### Search among crystals that contain hafnium for a chosen shear modulus

This section describes a search among 15 crystals that contain hafnium for a shear modulus of 99.74 GPa, within a tolerance of 4.00 GPa. Each candidate was calculated in turn with PET-OMat-S as implemented in UPET. The table below gives the formation energy for each candidate, as obtained in earlier calculations.

\begin{tabular}{lr}
\hline
candidate & formation energy (eV/atom) \\
\hline
HfMoN (P3m1) & -0.8289 \\
CaHfCu10 (P6/mmm) & -0.0579 \\
HfTaVN3 (P3m1) & -1.2471 \\
Zr3Hf2In (P-6m2) & -0.0683 \\
Hf3Ti5N4 (Amm2) & -1.3212 \\
HfNiSi4 (R-3m) & -0.3508 \\
HfTiPd6 (P4/mmm) & -0.7614 \\
HfVWC2 (R3m) & -0.4512 \\
HfCdN2 (I4\_1/amd) & -0.7618 \\
HfMoC (P3m1) & -0.4614 \\
HfMoN2 (P312) & -0.9562 \\
HfTiC2 (P6\_3mc) & -0.3973 \\
HfTiRu4Si4 (P4/mmm) & -0.6120 \\
Hf2W2CN3 (P-6m2) & -0.7242 \\
HfSiS (P4/nmm) & -1.1491 \\
\hline
\end{tabular}

Among crystals that contain hafnium, a higher formation energy mostly goes with a lower shear modulus, according to earlier results. This guides which candidate to try next. For the first candidate, HfCdN2, the calculation yields a shear modulus of 82.96 GPa. This is too low, so the next candidate should have a lower formation energy. We chose HfMoN2, with a formation energy of −0.9562 eV/atom, which gives 149.96 GPa. From the last two results, a straight line suggests a formation energy of about −0.8105 eV/atom. The nearest candidate still available is HfMoN, with −0.8289 eV/atom, and its result is 101.46 GPa. The search is complete: this is the crystal being looked for.